Task: among 13 crystals that contain oxygen, find one with a band gap of 4.756 eV, within 0.100 eV. Each candidate is calculated separately with mBJ in VASP 6.6.1. The crystal structures were relaxed beforehand with PBE, a different method from the one used for these values.

Below, the known mean atomic mass of each candidate is listed:

| candidate | structure | mean atomic mass (u) |
|---|---|---|
| ScHO2 | Pnma | 19 |
| Ga2O3 | Ia-3 | 37 |
| Na2ZnO2 | P2_1/c | 29 |
| KAuO2 | Cmcm | 67 |
| Sr2ScNbO6 | I4/m | 41 |
| Zn5CdO6 | P3m1 | 45 |
| SiGeO4 | P-42_1m | 27 |
| ZrO2 | P2_1/c | 41 |
| Ta2AgHO6 | R3 | 57 |
| Y2ZrO5 | Cmcm | 44 |
| ScInO3 | C2/m | 42 |
| Sc2Al2SiO8 | Cm | 23 |
| PbSb2O6 | P-31m | 61 |

Among crystals that contain oxygen, earlier results show that a higher mean atomic mass mostly goes with a smaller band gap. We use this to choose the next candidate.

As a first candidate, ZrO2 gives 4.606 eV. That is too low, so the next candidate should have a lower mean atomic mass: Na2ZnO2, with 29 u. It gives 3.792 eV. The result for Na2ZnO2 moved away from the target, against the rule of thumb, so mean atomic mass is not all that counts. The search goes on. Since the result is too low, we pick a crystal with a lower mean atomic mass, namely ScHO2 (19 u), and get 5.750 eV. Next, a linear estimate from the last two results gives a mean atomic mass of about 24 u, so Sc2Al2SiO8 (23 u) is calculated. It gives 4.815 eV. This crystal matches the target of 4.756 eV within the tolerance, so it is the one we were looking for.